Finding the biaxial strain in the (001) plane that gives La2Al2GaAs (Imm2) a target volume per atom

For La2Al2GaAs (Imm2), we seek the biaxial strain in the (001) plane at which the volume per atom equals 23.279 Å³ within 0.040 Å³, using PBEsol calculations in VASP. For reference, the available settings are 0, +0.8, +1.6 and +2.4 %, and no others.

We begin at 0 %, which gives 23.018 Å³. A value that is too low calls for a change of setting, and stretching a crystal usually gives it more volume. The next choice is +0.8 %, with a result of 23.272 Å³. The value is now close enough to 23.279 Å³, and the search ends after two runs.